Selecting from films that contain aluminium by band gap

Task: among 13 films that contain aluminium, identify one whose band gap is 0.650 eV to within 0.070 eV. The band gap is obtained with PBE calculations in the unnamed plane-wave code, one crystal at a time.

The candidates and their mean nearest-neighbour distances, as found in earlier calculations, are given in the table.

<table>
<tr><th>candidate</th><th>crystal structure</th><th>film</th><th>mean nearest-neighbour distance (Å)</th></tr>
<tr><td>MgAlAu2(10-10)</td><td>P6_3/mmc</td><td>3.8 Å</td><td>2.69</td></tr>
<tr><td>HfNbAlC(11-20)</td><td>P-3m1</td><td>6.4 Å</td><td>2.27</td></tr>
<tr><td>AlP(10-10)</td><td>wurtzite</td><td>16.8 Å</td><td>2.35</td></tr>
<tr><td>Al2PN(11-20)</td><td>P3m1</td><td>5.2 Å</td><td>1.97</td></tr>
<tr><td>AlIn6(001)</td><td>C2/m</td><td>9.4 Å</td><td>3.18</td></tr>
<tr><td>Al3In2Sb5(11-20)</td><td>R3m</td><td>6.8 Å</td><td>2.72</td></tr>
<tr><td>Sc3AlN4(010)</td><td>C2/m</td><td>7.8 Å</td><td>2.04</td></tr>
<tr><td>Al5InN6(10-10)</td><td>P31m</td><td>14.4 Å</td><td>1.89</td></tr>
<tr><td>TiAl5Co(001)</td><td>–</td><td>13 Å, Ti at the surface</td><td>2.55</td></tr>
<tr><td>MnAlNiSi(110)</td><td>F-43m</td><td>4.0 Å</td><td>2.42</td></tr>
<tr><td>Al2CS(11-20)</td><td>R3m</td><td>6.9 Å</td><td>2.00</td></tr>
<tr><td>Mn2AlGa(110)</td><td>Pmmm</td><td>6.5 Å</td><td>2.62</td></tr>
<tr><td>AlB2P3(110)</td><td>Cmc2_1</td><td>15.5 Å</td><td>2.03</td></tr>
</table>

In earlier results for films that contain aluminium, the mean nearest-neighbour distance and band gap mostly move in opposite directions, a larger mean nearest-neighbour distance going with a smaller band gap. This shapes the choice.

1. We begin with MgAlAu2(10-10), which gives 0.000 eV.
2. The value is too low. Moving to a smaller mean nearest-neighbour distance, MnAlNiSi(110) (2.42 Å) gives 0.000 eV.
3. Too low, so Sc3AlN4(010) is tried next, with its smaller mean nearest-neighbour distance of 2.04 Å. Result: 0.664 eV.

That matches the target within the tolerance, and the search is complete after three runs.